Calculations with PBEsol, carried out in Quantum ESPRESSO, are used to find the pressure that brings the entropy at 298 K of Ir (fcc) to 34.6 J/(K·mol of atoms), within 0.1 J/(K·mol of atoms). Of all possible settings, only 0, 4, 8 and 12 GPa are covered by calculations.

The first run, at 12 GPa, gives 33.5 J/(K·mol of atoms). Too low a value at the very first setting, which lies at one end of the range, leaves settings on one side only. Of these, 8 GPa is tried next and gives 34.0 J/(K·mol of atoms). Drawing a straight line through the two latest results puts the target near 3.2 GPa. At 4 GPa, the nearest setting, the result is 34.6 J/(K·mol of atoms). That result meets the target of 34.6 J/(K·mol of atoms) within the tolerance, so no further runs are needed.

The table below gives every run in the sequence in which it was performed.

```
pressure (GPa)  entropy at 298 K (J/(K·mol of atoms))
12                                               33.5
8                                                34.0
4                                                34.6
```